### Selecting among crystals that contain tin by Fermi velocity

Which of 10 crystals that contain tin has a Fermi velocity of 5.71 ×10⁵ m/s, within 0.40 ×10⁵ m/s? The Fermi velocity is calculated with PBEsol in GPAW 26.7.0, one candidate at a time. Geometries were taken from a prior relaxation with PBE.

Known values of the mean atomic mass for all candidates are given below.

| candidate | structure | mean atomic mass (u) |
|---|---|---|
| CuAgSn2 | P-3m1 | 102 |
| SiGeSn2 | P3m1 | 85 |
| LiMgSn | half-Heusler | 50 |
| MgAuSn | half-Heusler | 113 |
| TiSiSnC | P3m1 | 52 |
| NiAg2Sn | Heusler | 98 |
| Mn2CoSn | F-43m | 72 |
| SnBi | CsCl type | 164 |
| CuAuSn2 | P-3m1 | 124 |
| In2NiSn | Heusler | 102 |

Among crystals that contain tin, a higher mean atomic mass has mostly gone with a higher Fermi velocity in earlier results. The search uses this to pick the next candidate.

1. A first calculation for MgAuSn yields 10.35 ×10⁵ m/s.
2. Too high, so the search moves to a lower mean atomic mass. Mn2CoSn, with 72 u, gives 2.04 ×10⁵ m/s.
3. Linear estimation places the target at a mean atomic mass near 90 u. Among the candidates left, SiGeSn2 lies nearest, at 85 u, and its result is 4.24 ×10⁵ m/s.
4. A linear estimate from the last two results gives a mean atomic mass of about 94 u. Of the remaining candidates, NiAg2Sn (98 u) is closest. It yields 5.89 ×10⁵ m/s.

This is the crystal sought. The search took four runs.